## Density of ZrGeO4 (I4_1/a) as a function of pressure

Sought: the pressure that gives ZrGeO4 (I4_1/a) a density of 6.206 g/cm³, within 0.020 g/cm³. All runs were made with PBEsol in VASP. No settings other than 0, 5, 10 and 15 GPa were considered in the calculations.

At 0 GPa, the first run yields 6.061 g/cm³. The next run used 5 GPa, which gave 6.192 g/cm³. This setting was chosen on the side indicated by physics, since pressure raises the density and the preceding value was too low. The deviation from the target is within the tolerance. The search was therefore closed.